## Tuning the Young's modulus of Zn5CdSe6 (P3m1) through the share of Zn replaced by Mg

This study searches for the share of Zn replaced by Mg that brings the Young's modulus of Zn5CdSe6 (P3m1) to 71 GPa, to within 2 GPa, using LDA calculations in the unnamed plane-wave code. Only the settings 0, 20, 60, 80 and 100 % were available for the runs.

The first run, at 20 %, gives 61 GPa. The first value lies below the target, but with only one point the direction is unclear. A second run at 60 % gives 49 GPa. The direction of the last step was wrong. Going to 0 %, on the other side, gives 71 GPa. Since this falls within the tolerance, the search is finished.